This search looked for the biaxial strain in the (11-20) plane at which NaO (P-62m) had a band gap of 4.618 eV, within 0.005 eV. All runs used PBE0@PBE in GPAW. All structures used here had first been relaxed with PBE. The available settings were -2.4, -1.6, -0.8 and 0 %, and no runs were made at other values.

The search began with a run at 0 % and a result of 4.578 eV. The opening run sat at one end of the range of settings, and its result was too low. That left settings on one side only, and the run at -0.8 % that followed gave 4.616 eV. That result was close enough to 4.618 eV, so the search stopped after two runs.